To find which of 15 crystals of space group Immm reaches a formation energy of −2.8759 eV/atom within 0.0800 eV/atom, candidates are calculated in turn with PBEsol in VASP. Previous calculations supply the mean nearest-neighbour distance of all candidates, as shown in the table below.

```
candidate	mean nearest-neighbour distance (Å)
Zr3CN2	2.29
NaLiCu2Se2	2.40
Nb2PtSi2	2.47
HfTiV2O8	1.94
Zr2AlSi2	2.57
Co3Ni2Si10	2.30
Hf3Ti3Cr2N8	2.09
NiRh2	2.57
Zr2Hf3N5	2.24
Ge3TeSe2	2.80
Ti2TaN3	2.11
Al3Si2	2.64
HfV4N5	2.03
Y2AlSi2	2.67
Hf2Nb2SiN5	2.11
```

In earlier results for crystals of space group Immm, candidates with a larger mean nearest-neighbour distance have mostly had a higher formation energy. This is used here to narrow the choice.

The first calculation, for Zr2AlSi2, yields a formation energy of −0.8207 eV/atom. To bring the value down toward the target, we move to a smaller mean nearest-neighbour distance with HfTiV2O8, whose mean nearest-neighbour distance is 1.94 Å. Its result is −2.8568 eV/atom. This crystal meets the requirement, and the search is complete after two runs.